We determine, with rev-vdW-DF2 in VASP, the biaxial strain in the (001) plane at which W4Se5S3 (Pm) attains an effective hole mass of 0.86 mₑ to within 0.01 mₑ. The accessible settings are restricted to -1.6, -0.8, 0, +0.8 and +1.6 %.

The first run, at 0 %, gives 0.81 mₑ. The result lies below the target. To find the direction, we calculate at -1.6 % and obtain 0.92 mₑ. A straight line through the last two runs reaches the target at about -0.73 %. The nearest available setting, -0.8 %, gives 0.86 mₑ. This meets the target of 0.86 mₑ within tolerance, ending the search after three runs.